## Selection among crystals that contain germanium by effective electron mass

Among 13 crystals that contain germanium, one with an effective electron mass of 0.180 mₑ to within 0.020 mₑ is sought. Candidates are calculated one after another, using PBE in GPAW 26.7.0.

Values of band gap for the candidates, as obtained in earlier calculations, are collected below.

| candidate | band gap (eV) |
|---|---|
| MgGeAs2 (I-42d) | 0.56 |
| Li4SiGeS6 (Cm) | 2.28 |
| GePb2SeS2 (P3m1) | 0.47 |
| MgCdGe2P4 (I-4) | 1.17 |
| CsNaGeF6 (F-43m) | 5.55 |
| Si3GeO8 (P-4m2) | 4.64 |
| Hf2Si3GeN8 (Cm) | 1.97 |
| SiGeSn2O8 (Cmmm) | 1.12 |
| Cs2GePbBr6 (I4/m) | 1.31 |
| Ge3SnSe2S2 (Imm2) | 0.47 |
| Si6GeC5 (P31m) | 1.50 |
| SiGe3O8 (P3m1) | 2.82 |
| GePb2O6 (C222) | 0.75 |

The selection relies on a trend seen in earlier results for crystals that contain germanium: a larger band gap mostly accompanies a larger effective electron mass.

The first calculation, for Hf2Si3GeN8, gives 0.291 mₑ. This is above the target, so a crystal with a smaller band gap is taken next: MgCdGe2P4, with a band gap of 1.17 eV. It gives 0.117 mₑ. From the last two results, a linear estimate locates the target at a band gap of about 1.46 eV. Si6GeC5, at 1.50 eV, is the closest candidate left and gives 0.322 mₑ. A straight line through the last two results places the target at a band gap of about 1.27 eV. Of the remaining candidates, Cs2GePbBr6 comes closest, at 1.31 eV, and gives 0.200 mₑ. This lies within the tolerance, which identifies this crystal as the one sought.